### Matching a desired longitudinal speed of sound across crystals of space group R3m

Calculations with UPET at the PET-OMat-S level are applied to 16 crystals of space group R3m, one at a time, to find a crystal whose longitudinal speed of sound is 8.80 km/s within 0.20 km/s. For all candidates the mean atomic mass is available in advance, as the following table shows.

```
candidate,mean atomic mass (u)
ZnHg4Te3S2,131.47
Ni2PtRu2Si10,53.03
Ti3Mo2C2N3,40.15
AlIn6As2P5,72.90
GaInBiAs,117.11
GaIn3Sb4,112.65
Si9Pb,46.00
Ni2Cu3AgSn2,81.66
CuAgBr2,82.81
AlGa4Sb3P2,73.31
Cd5Te2S3,91.34
CoCuPt2,128.16
Ti4MoCN4,35.55
Ge2SnN4,45.71
GaAlSb2,85.06
Nb4CrCN4,49.17
```

For crystals of space group R3m, earlier results show that the mean atomic mass and the longitudinal speed of sound mostly move in opposite directions, with a higher mean atomic mass usually coinciding with a lower longitudinal speed of sound, and the search made use of this.

Beginning with Ni2PtRu2Si10, one obtains a longitudinal speed of sound of 5.65 km/s. Because the last value is too low, Ti4MoCN4 is chosen next for its lower mean atomic mass of 35.55 u, yielding 8.81 km/s. This value matches the target of 8.80 km/s within the tolerance, so this crystal is the one sought.